The aim is a minimum direct gap of 0.94 eV for ZrSiC2 (P6_3mc), within 0.01 eV, and the biaxial strain in the (0001) plane needed for it is determined by calculation (PBE, PySCF). Prior to these calculations, all structures were relaxed with PBEsol. The choice of setting is confined to 0, +1, +2 and +3 %, as runs cannot be performed anywhere else.

A first run was made at 0 %, giving 0.90 eV.

The first run used an extreme setting and gave too low a value. The search can therefore proceed in one direction only, and +2 % is selected next. The result is 0.99 eV.

A straight line through the last two runs reaches the target at about +0.9 %. The nearest available setting, +1 %, was run next and gave 0.94 eV.

The value is accepted, since it falls within the tolerance of the target. The search ends after three runs.